To settle which share of Zn replaced by Mg yields a volume per atom of 13.264 Å³ for Zn2CdO3 (R3), within 0.008 Å³, a series of PBEsol calculations was run in Quantum ESPRESSO 7.5. Runs are available at 0, 25, 50, 75 and 100 % and at no other settings.

The first run, at 25 %, gives 13.154 Å³.

Too low, then. With just one result there is no telling which way to turn, so the search tries 0 % next and obtains 13.112 Å³.

A straight line through the last two runs reaches the target at about 90 %. The nearest available setting is 100 %, which gives 13.266 Å³.

With that, the target of 13.264 Å³ is met within the tolerance, and three runs turned out to be enough.